Reaching a chosen mean nearest-neighbour distance in Bi2Se3 (R-3m) by adjusting the share of Se replaced by S

Using SevenNet at the SevenNet-l3i5+D3(BJ) level, we search for the share of Se replaced by S that brings the mean nearest-neighbour distance of Bi2Se3 (R-3m) to 2.905 Å within 0.007 Å. Runs are available at 0, 16.7, 50, 83.3 and 100 % and at no intermediate values.

Initially, at 83.3 %, the value is 2.781 Å. Below target after one run, the search continues at 16.7 %, with a result of 2.860 Å. Further along, at 0 %, the result is 2.906 Å. The result agrees with the target of 2.905 Å within the tolerance, and the search is complete. The interpolated setting for exactly 2.905 Å is about 0.4 %.